At which share of Ga replaced by Al does the band gap of Ga3InO6 (R3) reach 3.5 eV, within 0.1 eV? Calculations with PBE in Quantum ESPRESSO answer this. We are restricted to the settings 0, 33.3, 66.7 and 100 %, since these are the only ones for which calculations can be run.

A first calculation at 0 % yields 1.9 eV. Because the opening run used a setting at the end of the range and fell short, every remaining candidate lies on a single side of it. We take 33.3 % next and obtain 2.5 eV.

A straight line through the last two points meets the target at about 89 %. The nearest available setting, 100 %, yields 3.5 eV. This is close enough to the target, and no further run is needed.

Taken together, the runs just described form the sequence shown in the table below.

```
share replaced (%)  band gap (eV)
0                             1.9
33.3                          2.5
100                           3.5
```